For SrTi2PbO6 (P4/mmm), the biaxial strain in the (001) plane giving a volume per atom of 12.114 Å³, with a tolerance of 0.020 Å³, was searched for. The calculations were carried out at the revTPSS level using VASP. Runs are available at -0.75, 0, +0.75 and +1.5 % only.

The first run, at 0 %, gave 12.228 Å³. So far the result is too high. It is known that stretching a crystal usually gives it more volume. Accordingly, -0.75 % is chosen as the next setting, and 12.106 Å³ is obtained. This lies within the tolerance, and the search is ended.